14 crystals that contain tellurium are candidates. Target mean nearest-neighbour distance: 2.683 Å, within 0.040 Å. Each is calculated in turn with MACE-MPA-0 in MACE. Known mean atomic mass of the candidates:

```
candidate          mean atomic mass (u)
Pb2TeSe (P4/mmm)                    155
CdHg3Te3S (Pmm2)                    141
Cr2NiTe4 (C2/m)                      96
NaGa2AgTe4 (I-4)                     98
Ge2TeS3 (Ima2)                       62
Hg4Sn2TeS5 (P3m1)                   111
ZnTe (Cmcm)                          96
SnPb2TeS2 (Immm)                    121
GaInTe3 (R32)                       113
Zn5BeTeS5 (P3m1)                     52
Pb5Te4Se (R-3m)                     163
KLiTe2H2 (Pm)                        51
PtTe (P4_2/mmc)                     161
Al2TeSe (Fmmm)                       65
```

For crystals that contain tellurium, earlier results link a higher mean atomic mass mostly to a larger mean nearest-neighbour distance, which guides the next choice.

Run 1 is Ge2TeS3, with mean nearest-neighbour distance at 2.480 Å. That is too low, so the next candidate has a higher mean atomic mass: Cr2NiTe4, with 96 u. It gives 2.695 Å. That meets the target. The search ends with this crystal after two runs.